Among 9 crystals with the half-Heusler structure, one with a minimum optical phonon frequency of 198 cm⁻¹ within 4 cm⁻¹ is sought. The calculations use PBEsol in GPAW, one candidate at a time.

Each candidate's mean nearest-neighbour distance, taken from earlier calculations, appears in the following table.

\begin{tabular}{lr}
\hline
candidate & mean nearest-neighbour distance (Å) \\
\hline
ZrNiSn & 2.626 \\
CaAuSb & 2.905 \\
LuCdSn & 2.916 \\
NaAgO & 2.420 \\
LuAlAu & 2.786 \\
LuHgSn & 2.935 \\
CaMgGe & 2.911 \\
LuZnSn & 2.780 \\
TiNiSn & 2.540 \\
\hline
\end{tabular}

Guiding the choice is a rule from earlier results for crystals with the half-Heusler structure: as mean nearest-neighbour distance rises, minimum optical phonon frequency mostly falls. For the first candidate, LuHgSn, the minimum optical phonon frequency comes out at 106 cm⁻¹. The value lies below the target. A candidate with a smaller mean nearest-neighbour distance is needed. TiNiSn, at 2.540 Å, gives 227 cm⁻¹. Next, ZrNiSn is chosen, since its mean nearest-neighbour distance of 2.626 Å lies nearest to the 2.635 Å given by a straight line through the last two results. It gives 200 cm⁻¹. With this result the crystal that was looked for has been found.